We want the pressure at which the density of LaB6 (Pm-3m) comes to 4.72 g/cm³, give or take 0.01 g/cm³. Calculations with PET-OMat-S in UPET 0.3.1 should tell us. The choice is restricted to the settings we can actually run, which are 0, 2.5, 5 and 10 GPa.

First up is 5 GPa, giving 4.86 g/cm³. So far the result is too high. We know that pressure raises the density, so that points to 2.5 GPa as the next setting. It gives 4.79 g/cm³.

From the last two runs, a linear estimate lands at about 0.0 GPa. The closest setting we can use is 0 GPa. Result: 4.72 g/cm³. That result is within the tolerance, which wraps up the search after three runs.